## Selecting one of the crystals that contain mercury by its formation energy

This section looks for a formation energy of -1.886 eV/atom among 12 crystals that contain mercury, with a tolerance of 0.040 eV/atom. Calculations use PBE+U in VASP 6.6.1 and are done one by one.

For each candidate, the mean atomic mass is known in advance. The values are:

```
candidate  structure  mean atomic mass (u)
FeHgF4        I4/mcm                 55.40
V3CrHgO10       C2/m                 37.69
CoHg2F6         Pnnm                 63.79
Co5HgO8        F-43m                 44.52
Na2FeHgF7       Ima2                 39.58
MnHg3OF6      P6_3mc                 71.52
CaEuHg          Pnma                130.88
V7HgO12         C2/m                 37.46
FeHgF5          C2/c                 50.20
CsNiHgF6        Imma                 56.24
MnHg2TeO6        P-1                 67.97
CoHgF5        P2_1/c                 50.64
```

Earlier data on crystals that contain mercury show a trend. A higher mean atomic mass mostly comes with a higher formation energy.

MnHg2TeO6 is calculated first. The formation energy is -1.215 eV/atom.

This is too high. A crystal with a lower mean atomic mass is next: Na2FeHgF7, with 39.58 u. It gives -2.514 eV/atom.

A linear estimate from the last two results gives a mean atomic mass of about 53.31 u. The closest remaining candidate is FeHgF4 (55.40 u), which gives -2.092 eV/atom.

A straight line through the last two results puts the target at a mean atomic mass of about 63.12 u. Of those left, CoHg2F6 is nearest, with 63.79 u. It gives -1.899 eV/atom.

This is the crystal sought. The search ends after four runs.